The aim is to find the biaxial strain in the (0001) plane that brings the strain normal to the plane of WS2 (P6_3/mmc) to 1.16 %, within 0.10 %. We answer this with LDA in SIESTA. The available settings are limited to -2.4, -1.2, +1.2 and +2.4 %.

At +2.4 %, the first calculation yields -1.04 %. The current value is too low. Since a crystal that is stretched in a plane usually gets thinner across it, the next run uses +1.2 % and gives -0.49 %.

From a straight line through the two most recent runs, the target lies at roughly -2.4 %. At -2.4 %, the closest available setting, we find 1.13 %. This value is within the tolerance, which ends the search.